We look for the pressure at which NbBiO4 (I-4m2) has a lattice parameter a of 4.032 Å. A deviation of up to 0.005 Å is accepted. Each run is a SevenNet-l3i5 calculation with SevenNet. Runs can be done at 0, 5, 10, 15 and 20 GPa and nowhere else. Any answer has to come from one of these settings.

The search begins at 10 GPa, with a result of 3.973 Å. The search stands at a value that is too low. It is known that pressure usually shortens the lattice parameters. Following that, the next setting is 0 GPa. It gives 4.031 Å. That is within the tolerance of the target. The search ends here.